This page records a search among 14 crystals that contain boron for a static permittivity of 4.89 (tolerance 0.40). Each candidate was calculated individually with PBE as implemented in VASP. The following table lists the minimum direct gap of each candidate, taken from earlier calculations.

| candidate | minimum direct gap (eV) |
|---|---|
| BN (wurtzite) | 8.224 |
| BPO4 (I-4) | 7.383 |
| AlB3N4 (R3m) | 3.982 |
| B4PN3 (P-43m) | 1.705 |
| CsNa2BO3 (Pmmn) | 3.350 |
| KBH4 (F-43m) | 6.416 |
| AlB5N6 (P31m) | 5.155 |
| ScAlB2N4 (Pm) | 1.918 |
| B2PN (R3m) | 1.351 |
| BSbO4 (P3_121) | 2.324 |
| BAs (zinc blende) | 3.246 |
| Al2GaB2N5 (R3m) | 3.405 |
| TaBO4 (I4_1/amd) | 3.490 |
| CaSnB2O6 (R-3) | 4.019 |

Earlier results for crystals that contain boron show that those with a larger minimum direct gap mostly have a lower static permittivity. This tendency guides the choice of the next candidate.

The first candidate is BAs, whose static permittivity comes out as 9.95. The value lies above the target. KBH4, whose minimum direct gap is larger at 6.416 eV, is therefore calculated next and gives 5.28. The result falls within the tolerance, so this crystal is the one that was looked for, and the search ends after two runs.